Searching sheets that contain tin for a wanted electron affinity

We search 12 sheets that contain tin for an electron affinity of 5.70 eV, within 0.10 eV, calculating one candidate after another with HSE06 as implemented in VASP 6.6.1. We used crystal structures relaxed earlier with PBEsol. Each candidate's band gap has been calculated before, and the values are gathered here.

| candidate | band gap (eV) |
|---|---|
| Hf2SnSe3S3 | 1.27 |
| ZrTiSnSe6 | 0.82 |
| Zr2TiSnSe3S5 | 0.64 |
| ZrSnN2Cl2 | 2.52 |
| Sn4TeSeS2 | 1.10 |
| HfSn3Se8 | 0.63 |
| Sn3Se2S4 | 1.78 |
| CdSnAs2S6 | 1.97 |
| SnPb3I8 | 2.85 |
| Sn4S3O | 2.23 |
| CrSnTe3 | 0.86 |
| PtSnSe2S2 | 1.56 |

For sheets that contain tin, a larger band gap has mostly gone along with a smaller electron affinity in earlier results. That trend guides which candidate to try. The search opens with Hf2SnSe3S3, and its electron affinity is 5.18 eV. The value falls short, so we move to CrSnTe3, with a smaller band gap of 0.86 eV, and obtain 4.24 eV. The outcome for CrSnTe3 runs against the rule of thumb, so the band gap cannot be all that matters. We proceed with the remaining candidates. Since the result is below the target, the next candidate should have a smaller band gap. We pick HfSn3Se8 (0.63 eV), which gives 5.67 eV. This is the crystal we were looking for, so the search stops here.